At which biaxial strain in the (0001) plane does the minimum direct gap of SiO2 (P6_322) come to 7.343 eV, within 0.008 eV? This is determined by calculations with HSE06@PBE in GPAW 26.7.0. Relaxation of the structures had been done separately with PBE. The search is confined to -1.2, 0, +1.2 and +2.4 %, since runs are possible at these settings only.

Starting at 0 %, the result is 7.277 eV. The result lies below the target. A second run at -1.2 % is made to find the direction and yields 7.345 eV. This is within tolerance of the target, and the search ends. Interpolation gives approximately -1.16 % for an exact value of 7.343 eV.